The biaxial strain in the (001) plane is sought at which the band gap of TaNb2VO10 (Pm) reaches 1.553 eV, within 0.010 eV. This is answered by calculations with PBE in Quantum ESPRESSO. Only the settings -1.5, -0.75, 0, +0.75 and +1.5 % are available for runs.

The starting point is 0 %. There, 1.600 eV is found. The value is too high. Which way to go cannot be told from one run. A second run at −0.75 % gives 1.651 eV. A straight line through the last two results points to about +0.69 %. The closest available setting, +0.75 %, gives 1.549 eV. The tolerance is met, so no further runs are needed.